This section determines the share of Te replaced by S at which NbTe2 (CdI2 type) has a lattice parameter a of 3.344 Å, within 0.010 Å, using rev-vdW-DF2 in VASP. For this search, the permitted settings are 0, 12.5, 50, 87.5 and 100 % and no others.

With the first setting, 50 %, the value is 3.458 Å.

Since the value is too high and the direction is not yet known, a second run follows at 12.5 %, giving 3.668 Å.

According to a straight line through the last two runs, about 70 % should meet the target. The run at 87.5 %, the closest setting, gives 3.375 Å.

Drawing a straight line through the last two results puts the target near 95 %, so the next run is at 100 %. It gives 3.347 Å.

With this, the search is complete after four runs.

For reference, the complete set of runs is tabulated here in chronological order.

```
share replaced (%)  a (Å)
50                  3.458
12.5                3.668
87.5                3.375
100                 3.347
```